## Selecting from films that contain silver by surface energy

Sought among 9 films that contain silver: a surface energy of 1.044 J/m², within 0.010 J/m². Candidates are calculated one at a time with EAM in LAMMPS 22 Jul 2025. Earlier calculations give the mean nearest-neighbour distance of each candidate:

<table>
<tr><th>candidate</th><th>crystal structure</th><th>film</th><th>mean nearest-neighbour distance (Å)</th></tr>
<tr><td>Ag5Au4(100)</td><td>I4/mmm</td><td>8.6 Å</td><td>2.779</td></tr>
<tr><td>AgAu(10-10)</td><td>R-3m</td><td>5.1 Å</td><td>2.720</td></tr>
<tr><td>Co2Ag(110)</td><td>I4/mmm</td><td>9.4 Å</td><td>2.508</td></tr>
<tr><td>AgAu2(010)</td><td>Immm</td><td>8.2 Å</td><td>2.794</td></tr>
<tr><td>CoCuAg2(010)</td><td>C2/m</td><td>5.4 Å</td><td>2.558</td></tr>
<tr><td>Al5Ag(100)</td><td>C2/m</td><td>7.0 Å</td><td>2.814</td></tr>
<tr><td>AlCoAg(11-20)</td><td>P3m1</td><td>7.0 Å</td><td>2.566</td></tr>
<tr><td>Ag2Au(0001)</td><td>CdI2 type</td><td>21.7 Å</td><td>2.859</td></tr>
<tr><td>AgAu6(001)</td><td>C2/m</td><td>19.1 Å</td><td>2.804</td></tr>
</table>

In earlier results for films that contain silver, mean nearest-neighbour distances and surface energies mostly move in opposite directions: a larger mean nearest-neighbour distance usually means a lower surface energy. This guides the choice.

1. Candidate 1 is Al5Ag(100), with a surface energy of 0.976 J/m².
2. Since the target is undershot, the next candidate is Ag5Au4(100), whose mean nearest-neighbour distance is smaller at 2.779 Å, and it returns 1.048 J/m².

Match found after two runs: this crystal meets 1.044 J/m² within tolerance.